# Which of the crystals of space group C2/c that contain oxygen has the wanted volume per atom?

We looked for a crystal among 9 crystals of space group C2/c that contain oxygen whose volume per atom is 14.5 Å³, with a tolerance of 0.1 Å³. Each candidate was calculated in turn with rev-vdW-DF2 in VASP 6.6.1.

To guide the search, the table shows the known mean atomic mass of each candidate.

| candidate | mean atomic mass (u) |
|---|---|
| OsO4 | 50.85 |
| RuO4 | 33.01 |
| Hg2MoO4 | 80.16 |
| VO4 | 22.99 |
| FeO4 | 23.97 |
| CrHg2O4 | 73.88 |
| Hg2WO4 | 92.72 |
| FeC5O5 | 17.81 |
| CuSe2O5 | 37.69 |

Previous results for crystals of space group C2/c that contain oxygen suggest that the mean atomic mass and the volume per atom tend to rise together: a higher mean atomic mass mostly means a larger volume per atom. We let this guide our choice. We started with FeO4, which gives 13.2 Å³. The result is too low. OsO4, with a mean atomic mass of 50.85 u, is a candidate with a higher mean atomic mass, and it gives 15.8 Å³. The linear estimate from the last two results is a mean atomic mass of about 37.41 u. We chose CuSe2O5, the nearest of those left at 37.69 u, and got 13.8 Å³. In the end the search came up empty. To hit 14.5 Å³, we would need a crystal whose mean atomic mass is between 37.69 u and 50.85 u, going by the trend in our results and the rule we followed. There is no untried candidate in that range, so we stopped after three runs. The closest value we saw was 13.8 Å³, for CuSe2O5.